# Which of the crystals of space group C2/c that contain oxygen reaches the wanted formation energy

The question here is which of 9 crystals of space group C2/c that contain oxygen has a formation energy of -2.121 eV/atom, within 0.060 eV/atom. The formation energy was calculated with PBEsol in VASP 6.6.1, for one candidate at a time.

Below, the candidates are listed together with their volume per atom from earlier calculations.

| candidate | volume per atom (Å³) |
|---|---|
| Ba2HgO3 | 18.96 |
| NbAlO4 | 9.39 |
| AlCuW2O8 | 10.39 |
| Ce3ZrO8 | 12.65 |
| AlCuSi2O6 | 13.77 |
| Ca2In2O5 | 13.61 |
| MgSe2O5 | 13.23 |
| Au2GeO2 | 15.60 |
| Al2Ge2O7 | 11.54 |

For crystals of space group C2/c that contain oxygen, earlier results indicate that the formation energy is mostly higher where the volume per atom is larger. The choice of candidates follows this trend. The first candidate is MgSe2O5, whose formation energy comes out as -1.406 eV/atom. This is above the target, so we turned to AlCuW2O8, whose volume per atom of 10.39 Å³ is smaller. Its result is -2.163 eV/atom. This crystal satisfies the target of -2.121 eV/atom, which ends the search.